# Which strain along [100] under uniaxial stress gives TaWMo2S8 (Pmm2) the wanted density

At what strain along [100] under uniaxial stress does the density of TaWMo2S8 (Pmm2) come to 6.29 g/cm³ within 0.01 g/cm³? I determined this with PBE+D3(BJ) calculations in VASP 6.6.1. The available runs cover 0, +1.2, +2.4 and +3.6 % and nothing in between.

At 0 % the result is 6.39 g/cm³.

At this point the value was too high, and it is known that stretching a crystal usually lowers its density. Following that, I tried +2.4 %, which gave 6.29 g/cm³. This result meets the target within the tolerance, and two runs were enough.